Using PBE in GPAW 26.7.0, I looked for the pressure that brings the minimum optical phonon frequency of AlGa3 (I4/mmm) to 93.63 cm⁻¹, to within 2.00 cm⁻¹. I should say that runs are possible at 0, 4, 8 and 16 GPa and at nothing in between.

The first run was at 0 GPa, with a result of 81.24 cm⁻¹. The first run was at one end of the available settings, and its result came out too low. That leaves only the settings on one side, so the next run used 8 GPa, which gives 103.30 cm⁻¹. A linear estimate from the last two runs gives about 4.5 GPa. The next run was therefore at 4 GPa, the nearest available setting, with a result of 93.36 cm⁻¹. That meets the target within the tolerance, so there was no need to go further. In all, the search used three runs.

Here are all the runs described above, in the order I made them.

\begin{tabular}{lr}
\hline
pressure (GPa) & min. optical phonon at Γ (cm⁻¹) \\
\hline
0 & 81.24 \\
8 & 103.30 \\
4 & 93.36 \\
\hline
\end{tabular}